Search over biaxial strain in the (001) plane for Sc3AlN4 (Cmmm). Goal: minimum optical phonon frequency = 194.62 cm⁻¹ within 2.00 cm⁻¹. Runs: PET-OMAD-S, UPET 0.3.1. Runs are available only at -1.6, -0.8, 0, +0.8 and +1.6 %.

Run 1, at +1.6 %: 136.77 cm⁻¹. Result of the first run is below the target. That run already sat at the limit of the range, so the search can only move one way. 0 % gives 180.41 cm⁻¹. A line through the last two results gives about −0.52 %. Nearest setting is −0.8 %, result 191.45 cm⁻¹. The last step helped but did not reach the target, so −1.6 % is next. It gives 195.91 cm⁻¹. The result is close enough to 194.62 cm⁻¹. Search ends.